This section describes a search among 12 crystals that contain germanium for a formation energy of −2.62 eV/atom, with a tolerance of 0.08 eV/atom. Calculations are performed with PBE+U in VASP 6.6.1, one candidate at a time. The volume per atom of each candidate, known from earlier calculations, is listed below.

```
candidate    structure  volume per atom (Å³)
CaCrGeO4          Pnma                 13.88
Rb2Ni3GeF12       R-3m                 15.47
Ca3CoGe2O8        C2/c                 12.99
Cs3CoGe2O7        C2/c                 20.98
Cs3CrGe2O7        C2/c                 21.37
BaMn2Ge2O7        Cmcm                 16.58
NaMnGeO4          Cmcm                 11.97
CrAgGeO4        P6_222                 15.15
Sr2Eu3Ge10       P-3m1                 25.50
SrNiGe2O6         C2/c                 12.87
EuNiPt2Ge2    P6_3/mmc                 18.72
RbNiGeO4        Pna2_1                 16.95
```

Among crystals that contain germanium, earlier results show that the formation energy is mostly higher where the volume per atom is larger. The candidates are chosen with this in mind. A first calculation is made for CaCrGeO4, yielding −2.51 eV/atom. The last result exceeds the target. A candidate with a smaller volume per atom is therefore calculated: Ca3CoGe2O8 (12.99 Å³), which yields −2.60 eV/atom. With this result inside the tolerance, the crystal is identified as the one sought, after two runs.